### Finding the shear strain between [0001] and [1-100] that gives Ba3NaN (P6_3/mmc) a chosen mean nearest-neighbour distance

The task is to find the shear strain between [0001] and [1-100] at which the mean nearest-neighbour distance of Ba3NaN (P6_3/mmc) reaches 3.0039 Å, within 0.0005 Å. Calculations with PET-MAD-S 1.6 in UPET 0.3.1 answer it. Only 0, +1.5, +3 and +4.5 % can be used. Other settings are not available for runs.

A first calculation at 0 % gives 3.0131 Å.

The first run used the setting at one end of the range. Its value was too high. Only settings on one side remain. The next run uses +1.5 %. It gives 3.0105 Å.

The last two runs define a straight line. It meets the target near +5.3 %. The run is made at +4.5 %, the nearest setting, and gives 3.0036 Å.

That is close enough to 3.0039 Å. No further runs are needed.